Target: a minimum direct gap of 5.756 eV for Ca2GeO4 (I4/mmm), with a tolerance of 0.020 eV. The setting to vary is the biaxial strain in the (100) plane, and the calculations use HSE06 in VASP. Only the settings -0.75, 0, +0.75 and +1.5 % are available, so the search is limited to these values.

The first run, at 0 %, gives 5.640 eV. This falls short of the target. A second run at +0.75 % shows how the value responds, giving 5.506 eV. From the last two runs, a linear estimate points to -0.65 %. Rounding to the nearest available setting, we run at -0.75 % and obtain 5.763 eV. That result is close enough to the target of 5.756 eV, and we stop after three runs.